Question for this entry: at which pressure does the density of TaNbSiGe (Pmm2) come to 9.97 g/cm³ (within 0.02 g/cm³)? I answer it with PBEsol runs in VASP. I can only run the calculations at 0, 1.5, 3 and 6 GPa.

First setting tried: 0 GPa. Result: 9.65 g/cm³. So far the result is too low. I know that pressure raises the density, so the next setting to try was 3 GPa. It gave 9.82 g/cm³. The last two runs, joined by a straight line, point to about 5.6 GPa. The closest I can take is 6 GPa, which gives 9.97 g/cm³. That matches 9.97 g/cm³ within tolerance. Done.

The table below collects the runs from this entry in the order I ran them.

\begin{tabular}{lr}
\hline
pressure (GPa) & density (g/cm³) \\
\hline
0 & 9.65 \\
3 & 9.82 \\
6 & 9.97 \\
\hline
\end{tabular}